Among 8 crystals of space group Fd-3m, we look for one with a minimum direct gap of 2.049 eV within 0.080 eV, calculating the minimum direct gap with HSE06@PBE in GPAW 26.7.0 for one candidate at a time. Before these calculations, the crystal structures are relaxed with PBE.

For all candidates, the mean atomic mass is known in advance, as the following table shows.

```
candidate  mean atomic mass (u)
SnSe2                        92
PtS2                         86
WN2                          71
HfS2                         81
Ga2Ge2O7                     36
Ca2Ta2O7                     50
SnS2                         61
Ta2Zn2O7                     55
```

Earlier results establish a rule that holds for crystals of space group Fd-3m: as the mean atomic mass rises, the minimum direct gap mostly falls. This rule steers the search. For the first candidate, WN2, the calculation yields 1.562 eV. We continue with SnS2, whose mean atomic mass is lower at 61 u, because the last result is too low. This yields 2.095 eV. The result matches the target within the tolerance, which identifies this crystal as the one sought.